We want the minimum direct gap of SiGe (zinc blende) to be 2.64 eV, give or take 0.02 eV. The setting we change is the biaxial strain in the (001) plane. Each run is a G0W0@PBEsol calculation in VASP 6.6.1. We did not relax the structures with the same method. That step was done with PBEsol. The calculations can be done at -1, -0.5, 0, +0.5 and +1 %. No other settings are available.

The first run, at 0 %, gives 2.55 eV. The result is too low. To see which way to go, we need a second run. At −0.5 % we get 2.60 eV.

Using a straight line through the last two runs, we expect the target near −0.90 %. The closest setting is −1 %, and it gives 2.65 eV. This is close enough to the target of 2.64 eV, and we stop after three runs.